**Search among crystals that contain sulfur for a crystal with a given effective hole mass**

Calculations with r2SCAN in VASP were run on one candidate at a time to find which of 13 crystals that contain sulfur had an effective hole mass of 0.12 mₑ, within 0.03 mₑ. The following values of band gap, one per candidate, came from earlier calculations.

```
candidate   structure  band gap (eV)
Pb4Te2SeS        Pmm2          0.703
GaAgHg2S4       I-42m          0.517
Mg4PbSe2S3       I4mm          1.331
ZnHg2PbS4         R3m          0.775
Au2S            Pn-3m          2.436
Zn6Te4SeS          P3          1.263
Pb4TeSe2S      I4/mmm          0.482
Lu2BeP2S        P-6m2          1.216
BeAl2P2S        P-6m2          0.726
Na2TaNbS6          R3          1.218
Sn4Se3S5          R3m          0.959
Zn3Se2S         I-4m2          2.072
Zn4CdS5           R3m          2.119
```

In earlier results for crystals that contain sulfur, a larger effective hole mass was mostly found where the band gap was larger. This trend guided the search.

1. The first candidate was Sn4Se3S5, with an effective hole mass of 0.72 mₑ.
2. The result was above the target, so the next candidate had a smaller band gap. This was Pb4TeSe2S (0.482 eV), which gave 0.12 mₑ.

The tolerance was met with this crystal, and the search ended.